Finding the strain along [0001] under uniaxial stress that sets the volume per atom of Ru4Si3Ge (R3)

This search finds the strain along [0001] under uniaxial stress for which the volume per atom of Ru4Si3Ge (R3) equals 13.42 Å³ within 0.02 Å³. Calculations: PBEsol, VASP. We can only run the calculations at 0, +1.5, +3 and +4.5 %.

We start at 0 %. The result is 13.20 Å³. So far the result is too low. We know that stretching a crystal usually gives it more volume. This points to +3 %, which gives 13.41 Å³. That matches 13.42 Å³ within the tolerance, and the search is done.